**Pressure required for a given mean nearest-neighbour distance of CsInSO (Pmm2)**

This section determines the pressure required for CsInSO (Pmm2) to reach a mean nearest-neighbour distance of 2.3629 Å within 0.0030 Å. All runs were performed in VASP at the PBE level. Only the settings 0, 1.5, 3 and 4.5 GPa can be used for the runs.

The search was started at 1.5 GPa, where a value of 2.3993 Å was obtained. As the result is too high and pressure usually brings the atoms closer together, the search was moved accordingly. With 4.5 GPa, 2.3632 Å was obtained. The required value of 2.3629 Å is reproduced within the tolerance. No further settings were tried.